It is to be determined at which biaxial strain in the (001) plane a density of 9.526 g/cm³ ± 0.030 g/cm³ is obtained for NbCo2 (cubic Laves). PBE calculations are run in VASP for this. The runs are restricted to -3, -1.5, 0, +1.5 and +3 %.

At 0 %, a value of 9.234 g/cm³ is found in the first run. Because stretching a crystal usually lowers its density, a value that is too low indicates on which side the next setting should lie. The setting −1.5 % was taken and yielded 9.379 g/cm³. About −3.0 % is obtained as a linear estimate from the last two runs. −3 % is the nearest setting available, and 9.522 g/cm³ is found there. This result is accepted, as it falls within the tolerance of the target. The search required three runs.